**Reaching a chosen minimum direct gap in ScInCu2O4 (P-3m1) by adjusting biaxial strain in the (0001) plane**

The question here concerns ScInCu2O4 (P-3m1): what biaxial strain in the (0001) plane brings its minimum direct gap to 1.236 eV, give or take 0.006 eV? Calculations with LDA, carried out in VASP 6.6.1, provide the answer. A run is possible at each of -1, 0, +1 and +2 %, and these are the only settings we can use.

Starting at 0 %, we obtain 1.216 eV. The value so far lies below the target. Since one run cannot show the direction to go, we try +2 % next and obtain 1.136 eV.

The direction proved wrong, so we go to the other side, to −1 %, where the result is 1.247 eV. No available setting reaches the target. The two neighbouring settings −1 % and 0 % bracket 1.236 eV, yet both results miss it by more than the tolerance. Of these, −1 % comes closest with 1.247 eV, and a linear interpolation places the target at about −0.6 %.